Finding the biaxial strain in the (0001) plane that gives GaAs (wurtzite) a wanted density

For GaAs (wurtzite), we look for the biaxial strain in the (0001) plane that brings the density to 5.355 g/cm³, within 0.010 g/cm³. Each setting is calculated with PET-OMAD-S, using UPET. The calculations are limited to -1.5, -0.75, 0, +0.75 and +1.5 %, and no other settings are possible.

Run 1 is at 0 %. It gives 5.288 g/cm³. So far the result is too low. From physics we know that stretching a crystal usually lowers its density. Following that, the next run is at -1.5 %, which gives 5.418 g/cm³. Drawing a straight line through the last two points puts the target near -0.77 %. We run at -0.75 %, the closest setting, and get 5.353 g/cm³. This is within the tolerance, so the search stops here.